At which shear strain between [11-20] and [1-100] does the mean nearest-neighbour distance of ZrZnI6 (R3) reach 2.815 Å, within 0.002 Å? Calculations with PBE+D3(BJ) in VASP answer this. Runs are possible only at the following settings: 0, +1.5, +3 and +4.5 %.

At 0 % the result is 2.846 Å. Run one, at the limit of the range, gave too high a value, which leaves the settings on one side. Of these, +3 % is next and yields 2.827 Å. By a straight line through the last two runs, the target lies near +4.9 %. At +4.5 %, the nearest available setting, the result is 2.815 Å. That is close enough to the target, so the search stops here.